At what thickness of a film with (11-20) faces does the surface energy of BaSi2 (P6/mmm) reach 0.508 J/m², within 0.009 J/m²? Calculations with PBEsol in Quantum ESPRESSO 7.5 answer this. Only 4.1, 8.2, 12.3 and 16.4 Å are open to calculation.

We start at 16.4 Å and get 0.480 J/m². The value from the first run is too low. That run used an extreme setting, so every remaining setting lies on one side. We try 12.3 Å next and get 0.481 J/m². That is closer, yet still short of the target. So we continue to 8.2 Å and get 0.511 J/m². This meets the target, 0.508 J/m², within the tolerance. The search took three runs.